The task is to find the biaxial strain in the (001) plane at which the volume per atom of Hf2TiSe3S3 (Cm) reaches 22.111 Å³, within 0.050 Å³. This is determined by calculations with r2SCAN+D3(BJ) in VASP. Runs are limited to -1.5, -0.75, 0, +0.75 and +1.5 %.

Run 1 at +1.5 % gives 23.181 Å³. Given that the present value is too high and that stretching a crystal usually gives it more volume, the appropriate next setting is +0.75 %. It gives 22.926 Å³. The linear estimate is −1.65 %. The next run is therefore at −1.5 %, and it gives 22.143 Å³. The result is within the tolerance, so no further runs are needed. Total: three runs.